The band gap of K4ZnP2 (R-3m) is to be brought to 0.77 eV, within 0.01 eV, by adjusting the share of K replaced by Rb. All runs use PBEsol in VASP. The runs were restricted to 0, 25, 50, 75 and 100 %, and no other settings can be evaluated.

A first calculation is made at 75 %, with the result 0.84 eV.
Being too high, the result calls for a second run to establish the direction. At 25 %, the value is 0.90 eV.
The last step went the wrong way, so 100 %, on the other side, is tried next. It gives 0.77 eV.
The target is thereby reached within the tolerance, which ends the search after a total of three runs.